Search among crystals that contain vanadium for a given formation energy

Target: a formation energy of −0.333 eV/atom, within 0.030 eV/atom, among 11 crystals that contain vanadium. Candidates are run one by one with SevenNet-0 in SevenNet.

Known volume per atom of the candidates, from earlier calculations, is listed below.

```
candidate    structure  volume per atom (Å³)
V2GeC         P6_3/mmc                  11.9
VMo3Si4Ge4        Imm2                  14.3
VW3Si8            Immm                  13.5
TaVC2           P4/mmm                  10.2
ZrVN2             Pmmm                  10.8
Ta2Nb2VMoN6        P-6                  11.3
TaVSi4            C2/m                  13.9
ZrTiVN3          P-3m1                  10.3
TaVCN             P3m1                  10.4
Ta3V2N5          P-6m2                  10.2
NbV2N3             P-6                  10.4
```

Earlier results show a pattern for crystals that contain vanadium. Those with a larger volume per atom mostly also have a higher formation energy, which guides the next pick. TaVCN is run first and yields −0.608 eV/atom. That is too low, so a crystal with a larger volume per atom is next: V2GeC, at 11.9 Å³. It gives −0.550 eV/atom. Too low, so next is VW3Si8, with its larger volume per atom (13.5 Å³). It comes out at −0.422 eV/atom. To bring the value up, TaVSi4 follows, whose volume per atom of 13.9 Å³ is larger. Result: −0.385 eV/atom. The result falls short, so the search moves to a larger volume per atom: VMo3Si4Ge4 (14.3 Å³) yields −0.339 eV/atom. This is the crystal the search was for, and no further candidate is checked.